Using PBE in VASP 6.6.1, we calculate the formation energy of 10 crystals of space group P-6m2 one at a time until one comes to −0.4854 eV/atom, within 0.0300 eV/atom. The table below gives the mean nearest-neighbour distance for each candidate, as obtained in earlier calculations.

| candidate | mean nearest-neighbour distance (Å) |
|---|---|
| Ta4AlInC2 | 2.3774 |
| LaSb2As3 | 2.9620 |
| NdFeAgSi3 | 2.5831 |
| Zn2TeSe | 2.7642 |
| ZrTiC2 | 2.0867 |
| NiRu5 | 2.6122 |
| Ti3CrN4 | 2.1045 |
| Ni7Sn4 | 2.5199 |
| Ni6WMo | 2.5351 |
| AgAu2Pd | 2.8723 |

Previous results for crystals of space group P-6m2 point to a simple trend, in which those with a larger mean nearest-neighbour distance mostly also have a higher formation energy. The choice of candidates follows this trend. We start with AgAu2Pd, which gives −0.0561 eV/atom. That is too high, so next comes a crystal with a smaller mean nearest-neighbour distance: Ni6WMo, whose mean nearest-neighbour distance is 2.5351 Å. It gives −0.0431 eV/atom. For Ni6WMo the result moved the wrong way, against the rule of thumb, which shows that the mean nearest-neighbour distance does not settle everything. The search continues. To bring the result down, we choose Ti3CrN4, whose mean nearest-neighbour distance is smaller at 2.1045 Å. The calculation gives −1.1491 eV/atom. Drawing a straight line through the last two points, we expect the target at a mean nearest-neighbour distance of roughly 2.3629 Å. Ta4AlInC2, with 2.3774 Å, is nearest among those left. Its result is −0.4804 eV/atom. The value agrees with the target within the tolerance, and the search is complete after four runs.